From a set of 14 crystals of space group P3m1, a crystal with a minimum optical phonon frequency of 124.5 cm⁻¹ (tolerance 4.0 cm⁻¹) is sought. The calculations are carried out with PET-OMat-S+D3(BJ) in UPET 0.3.1, for one candidate at a time.

For each candidate, the mean nearest-neighbour distance is available from earlier work and appears in the table below.

| candidate | mean nearest-neighbour distance (Å) |
|---|---|
| LuCuBiI | 2.7004 |
| MgCdSeS | 2.4939 |
| Mo2TeS3 | 2.4568 |
| HgZnTe2 | 2.7125 |
| V2Sn2SeS7 | 2.4772 |
| BiSbS2 | 2.7809 |
| SiPbN2 | 1.8892 |
| MgSnN2 | 2.0533 |
| Be2SbI | 2.4088 |
| CaMg2BiAs | 2.8037 |
| GeSnSe3S | 2.6144 |
| Ga2TeSe | 2.5159 |
| Si6GeSn5 | 2.4847 |
| GaInAsP | 2.4367 |

Among crystals of space group P3m1, earlier results indicate that a larger mean nearest-neighbour distance mostly goes with a lower minimum optical phonon frequency. The choice of candidates follows this trend. The search begins with BiSbS2, for which the calculated minimum optical phonon frequency is 18.0 cm⁻¹. This lies below the target. With its smaller mean nearest-neighbour distance of 2.0533 Å, MgSnN2 is calculated next and gives 127.2 cm⁻¹. The result is within the tolerance, and the search ends with this crystal.